At what biaxial strain in the (0001) plane does the density of SiC (wurtzite) come to 3.00 g/cm³, within 0.01 g/cm³? I answered this with PBE calculations in VASP. For this part of the report, the only settings that could be modelled were 0, +1, +2 and +3 %.

Starting at 0 % gives a value of 3.17 g/cm³. It is known that stretching a crystal usually lowers its density. As the result up to this point was too high, this pointed towards +1 %, which gave 3.11 g/cm³.

A linear estimate from the last two runs puts the target at roughly +2.8 %, so the next run was at +3 %, the closest setting available. It gives 3.00 g/cm³. Since this is within the tolerance, the search stopped at this point, having taken three runs.